Finding a crystal with the wanted change in volume per atom among point defects in crystals that contain fluorine

The question is which of 15 point defects in crystals that contain fluorine has a change in volume per atom of -1.20 %, within 0.30 %. I calculated candidates one at a time using PBEsol in VASP. Earlier calculations already give the distance to the site's neighbours for all candidates. Here they are:

```
candidate  crystal structure                      defect  mean distance to neighbours (Å)
TiCdH3F3                Pmmm                     16.7% O                             1.67
SnF2                P4_12_12                    12.5% In                             2.20
RbF                rock salt  Cl-doped, cell of 32 atoms                             3.03
SrMnSbF               P4/nmm  Zn-doped, cell of 32 atoms                             2.86
RbAgF3                I4/mcm                     16.7% O                             1.96
Mg3CdF8                 Cmcm  Na-doped, cell of 24 atoms                             2.21
K4AlCuF8                C2/m                     6.25% O                             1.77
InF3                    R-3c  Zn-doped, cell of 32 atoms                             1.97
NbSF2                 P4/mmm                    12.5% Ta                             2.00
LaH2F                 P6/mmm                     12.5% O                             2.40
CsCdF3      cubic perovskite  Cu-doped, cell of 40 atoms                             2.10
KBiF6               P4_2/mcm  Sb-doped, cell of 32 atoms                             1.91
BaZnAsF               P4/nmm                    12.5% Al                             2.53
CaPdF6                   R-3  Sc-doped, cell of 32 atoms                             2.03
SrCdF4                  R-3m   S-doped, cell of 24 atoms                             2.70
```

In earlier results for point defects in crystals that contain fluorine, the change in volume per atom is mostly larger when the distance to the site's neighbours is larger. This trend guides the choice.

The search starts at Cl-doped RbF, whose change in volume per atom is 3.96 %.

That is too high, so next is a crystal with a smaller distance to the site's neighbours: LaH2F with 12.5% O, with 2.40 Å. It gives 1.97 %.

Above the target, so I went to a smaller distance to the site's neighbours. Sc-doped CaPdF6 (2.03 Å) gives -1.00 %.

This crystal fits the target within the tolerance, and I stopped the search after three runs.